The task is to find a pressure for SrTiAl2O6 (R32). At that pressure, the volume per atom should be 10.115 Å³, within 0.020 Å³. Calculations with rigid-ion Morse in LAMMPS 22 Jul 2025 answer this. The settings at which a calculation may be performed are restricted to 0, 2.5, 5 and 7.5 GPa.

The search begins at 0 GPa. There the value is 10.569 Å³. So far the result was too high. It is known that pressure lowers the volume per atom. That pointed to 5 GPa as the next setting. The run gave 10.253 Å³. A straight line through the last two runs reaches the target at about 7.2 GPa. The nearest available setting is 7.5 GPa. It gives 10.116 Å³. The target is met within the tolerance. That ends the search after three runs.